Among 9 sheets that contain sulfur, we look for an electron affinity of 5.702 eV, within 0.050 eV. One candidate at a time, LDA calculations in GPAW give the electron affinity. All structures come from a prior relaxation with r2SCAN+rVV10.

The table below lists the band gap of each candidate from earlier calculations.

```
candidate          form  band gap (eV)
SnPS3          3 layers            1.5
PdS2       single layer            1.1
MgSnP2S6   single layer            1.8
W2Te3S     single layer            1.1
WS2            5 layers            1.1
Hf2TiS6    single layer            0.6
GeSnSeS        2 layers            0.9
CoSbS3     single layer            0.3
Sc2Ge2S5   single layer            1.0
```

Earlier results for sheets that contain sulfur show that those with a larger band gap mostly have a smaller electron affinity. We use this to guide the choice.

For PdS2, the first candidate, we get 4.678 eV. Since the value is too low, we try Hf2TiS6, which has a smaller band gap (0.6 eV). It gives 5.721 eV. So this crystal is the one we look for, found after two runs.